Among 14 crystals of space group P-3m1, a crystal with an effective hole mass of 0.516 mₑ, within 0.060 mₑ, is sought. Candidates are calculated one after another with LDA, using VASP 6.6.1.

The table below lists the minimum direct gap of each candidate, as obtained in earlier calculations.

| candidate | minimum direct gap (eV) |
|---|---|
| Y2InN3 | 0.76 |
| LuScAl2O6 | 4.42 |
| Mg2SiO4 | 4.90 |
| Ga2TeSe | 0.35 |
| Ba2Bi2Se5 | 0.43 |
| Ce2HfO6 | 1.75 |
| Sc2GaInO6 | 2.29 |
| SrMg2N2 | 2.03 |
| Sr2Bi2Se5 | 0.50 |
| Al2InN3 | 2.24 |
| Ca5ZnO6 | 3.56 |
| LaLuAl2O6 | 3.90 |
| YScAl2O6 | 4.35 |
| LaYAl2O6 | 3.83 |

For crystals of space group P-3m1, the effective hole mass is mostly larger where the minimum direct gap is larger, according to earlier results. This relation informs the selection.

The search starts with Mg2SiO4, for which the calculation gives 3.261 mₑ. This is above the target, so a crystal with a smaller minimum direct gap is taken next. The choice is Ga2TeSe, whose minimum direct gap is 0.35 eV, and it gives 0.116 mₑ. The straight line defined by the two most recent results reaches the target at a minimum direct gap near 0.93 eV. Accordingly, Y2InN3 is calculated next, its minimum direct gap of 0.76 eV being the closest among those left. The result is 0.438 mₑ. To bring the result up, a candidate with a larger minimum direct gap is needed. The next calculation is for Ce2HfO6, with a minimum direct gap of 1.75 eV, and gives 1.731 mₑ. This concludes the search without a suitable crystal. The computed values, read together with the search rule, indicate that the wanted minimum direct gap lies between 0.76 eV and 1.75 eV. The list of untried candidates contains none in that range. The nearest result was 0.438 mₑ, found for Y2InN3.